**Films that contain oxygen: a search on electron affinity**

There are 15 films that contain oxygen to choose from. We want one whose electron affinity is 3.390 eV, to within 0.100 eV. The electron affinity is calculated for each candidate in turn, with Quantum ESPRESSO 7.5 at the PBEsol level. For each candidate, the band gap is known from earlier calculations. The table lists these values.

| candidate | crystal structure | film | band gap (eV) |
|---|---|---|---|
| MgZnO2(010) | Pmc2_1 | 5.6 Å | 2.1 |
| Na3PS3O(001) | – | 14 Å, O at the surface | 2.4 |
| HfGeO4(010) | P2_1/m | 3.9 Å | 4.5 |
| TaCrO4(110) | I4_1md | 9.3 Å | 0.8 |
| GaCuO2(11-20) | P6_3/mmc | 5.9 Å | 0.8 |
| VCrO4(110) | Cmcm | 4.6 Å | 0.3 |
| LiInO2(110) | I4_1/amd | 7.7 Å | 1.5 |
| HfSO(001) | P2_13 | 5.6 Å | 2.6 |
| Sc2GaInO6(10-10) | P-3m1 | 8.7 Å | 2.0 |
| MgO(001) | rock salt | 10.5 Å | 3.7 |
| LaScO3(10-10) | P6_3/mmc | 9.7 Å | 3.0 |
| ZnBe3O4(110) | Amm2 | 3.9 Å | 3.5 |
| Na3VO4(100) | I-42m | 7.5 Å | 2.2 |
| MnWO4(001) | P2/c | 7.5 Å | 0.7 |
| ZnO(001) | rock salt | 6.4 Å | 0.8 |

Among films that contain oxygen, a larger band gap mostly goes with a smaller electron affinity. This comes from earlier results. It helps us pick the next candidate.

1. Candidate 1 is LaScO3(10-10). It gives 2.370 eV.
2. The value falls short. MgZnO2(010) has a smaller band gap, namely 2.1 eV. We calculate it and get 3.358 eV.

This crystal matches the target within the tolerance. The search is done.